The task is set for In2Pt (antifluorite). At which share of Pt replaced by Sn does its lattice parameter a come to 6.5118 Å, within 0.0070 Å? Calculations with PBEsol in the unnamed code are used to answer this. No settings other than 0, 6.25, 12.5 and 25 % can be used for the runs.

The search is started at 12.5 %. The result is 6.4403 Å. Too low a value is obtained. One run does not show the direction. A second run is therefore made at 6.25 %, with 6.4053 Å. The target is placed at about 25.3 % by a straight line through the last two runs. The run at 25 %, the nearest setting, gives 6.5112 Å. This lies within the tolerance of the target. The search is finished after three runs.

The following table shows all runs described so far. Earlier runs are placed first.

| share replaced (%) | a (Å) |
|---|---|
| 12.5 | 6.4403 |
| 6.25 | 6.4053 |
| 25 | 6.5112 |